### Finding the biaxial strain in the (100) plane at which Ba2TaSnO6 (P4/mmm) reached a chosen volume per atom

The aim of this part was to find the biaxial strain in the (100) plane at which the volume per atom of Ba2TaSnO6 (P4/mmm) reached 15.294 Å³, within 0.040 Å³. To answer this, calculations were run with PET-OMat-S in UPET 0.3.1. For this question, the available settings were -1.2, 0, +1.2 and +2.4 %, and each run used one of these values.

At 0 %, the first calculation gave 14.995 Å³. At this point the value was too low. From physics, stretching a crystal usually gives it more volume. Following this, +2.4 % was run next and gave 15.567 Å³. A linear estimate from the last two runs put the target at about +1.3 %. The closest setting available was +1.2 %, and the run there gave 15.278 Å³. This was within the tolerance of the target, so the search ended.